# A target volume per atom among crystals of space group Pm

Here are 12 crystals of space group Pm. We want one whose volume per atom comes to 31.83 Å³, within 0.50 Å³. Candidates are calculated one after another with optB88-vdW in CP2K 2026.2. Each candidate comes with a known mean atomic mass:

| candidate | mean atomic mass (u) |
|---|---|
| Ta3WTe7Se | 141.57 |
| NbWSi3Ge | 72.27 |
| V3WTe7Se | 109.07 |
| W4Te3Se2S3 | 114.36 |
| W2Mo2Si5Ge3 | 76.49 |
| NbMoSe2S2 | 68.49 |
| WMo3Te7Se | 120.32 |
| TaInAs2Cl2 | 86.09 |
| ReWS4 | 83.05 |
| Nb2W2TeSe7 | 102.82 |
| Pb4TeSeS2 | 137.44 |
| Hf3WSe3S5 | 93.04 |

For crystals of space group Pm, the mean atomic mass and the volume per atom tend to rise together. Earlier results show that a higher mean atomic mass mostly means a larger volume per atom. The search follows that hint.

The search opens with Hf3WSe3S5. Its volume per atom is 22.10 Å³.

The result falls short. We turn to a crystal with a higher mean atomic mass: Pb4TeSeS2, at 137.44 u. Its result is 31.97 Å³.

The result falls within the tolerance. This is the crystal the search set out to find.